Selecting from crystals that contain nitrogen a crystal of given band gap

The question here is which of 11 crystals that contain nitrogen has a band gap of 4.05 eV, within 0.10 eV. The band gap is calculated with HSE06@PBE in GPAW 26.7.0, for one candidate at a time. All structures had first been relaxed with PBE, and the present calculations were carried out on these relaxed structures.

Each candidate's mean atomic mass is known beforehand, as the following table shows.

| candidate | structure | mean atomic mass (u) |
|---|---|---|
| Li2AlAgN2 | Pmn2_1 | 29 |
| AlGaIn2N4 | P222_1 | 48 |
| SrMgZnN2 | P2/m | 41 |
| YAlBN3 | P3m1 | 28 |
| B3PN2 | Cmc2_1 | 15 |
| GaBPN | P3m1 | 31 |
| ZrSi2N4 | Cc | 29 |
| MgCN2 | R-3m | 16 |
| GaIn2N3 | Cc | 57 |
| Si3GeSnPbN8 | Pm | 42 |
| Al2Ga5InN8 | Cm | 39 |

Earlier results for crystals that contain nitrogen show that those with a higher mean atomic mass mostly have a smaller band gap. This guides the choice among the candidates. The first candidate is GaBPN, whose band gap comes out as 1.25 eV. As the last result is too low, we move to B3PN2, whose mean atomic mass is lower at 15 u, and obtain 4.11 eV. This meets the target 4.05 eV within the tolerance, and the search among the crystals concludes after two runs.